The question is which of 16 crystals that contain gallium has a volume per atom of 12.08 Å³, within 0.60 Å³. The volume per atom is calculated for one candidate at a time with PBE in the unnamed code.

As a guide, the mean atomic mass of all candidates is listed here.

```
candidate     structure  mean atomic mass (u)
Ga4ICl3           Im-3m                  64.0
GaAs2            P4/mmm                  73.2
Ti2Ga3Cu3Si8         P1                  45.0
Ta3GaC3           Pm-3m                  92.7
Ga2S               R-3m                  57.2
Ga2SnO2          I4/mmm                  58.0
Ga2P3              R-3m                  46.5
GaN              P6/mmm                  41.9
AlGa2             P-6m2                  55.5
GaP                Pmmm                  50.3
Ga5InP6           P-4m2                  54.1
Al2GaSb3           P3m1                  81.5
AlGa2N3            Imm2                  34.7
Ga3O4             Fd-3m                  39.0
Ga2O3          corundum                  37.5
GaWTe3           P4/mmm                 127.3
```

Earlier results show that, for crystals that contain gallium, those with a higher mean atomic mass mostly have a larger volume per atom. The choice of candidates follows this. The first candidate, AlGa2, gives 18.10 Å³. The value is above the target. A crystal with a lower mean atomic mass is needed, so I took AlGa2N3 (mean atomic mass of 34.7 u), and it gives 11.39 Å³. A linear estimate based on the last two results points to a mean atomic mass of around 36.8 u. I took Ga2O3, whose mean atomic mass of 37.5 u is closest, and got 10.06 Å³. The rule of thumb fails for Ga2O3, whose result is further off. The mean atomic mass is only part of the picture, so the search continues. Since the result is too low, I moved to a crystal with a higher mean atomic mass, namely Ti2Ga3Cu3Si8 (45.0 u), which gives 14.83 Å³. Fitting a straight line to the last two results suggests a mean atomic mass of about 40.7 u. Among the remaining candidates, GaN (41.9 u) is nearest, and it gives 12.20 Å³. That is within tolerance, so this crystal is the answer to the search.